# Finding the pressure at which HgSe (P3_221) has the desired lattice parameter a

Calculations with rev-vdW-DF2, run in VASP 6.6.1, are used to find the pressure that gives HgSe (P3_221) a lattice parameter a of 4.257 Å within 0.005 Å. Calculations are possible at 0, 0.5, 1 and 2 GPa and at no other settings.

The search begins at 0 GPa, with a result of 4.318 Å. As pressure usually shortens the lattice parameters, and the present result is too high, the setting 1 GPa lies on the appropriate side. Its run gives 4.259 Å. The result lies within the tolerance of the target value, so the search is complete after two runs.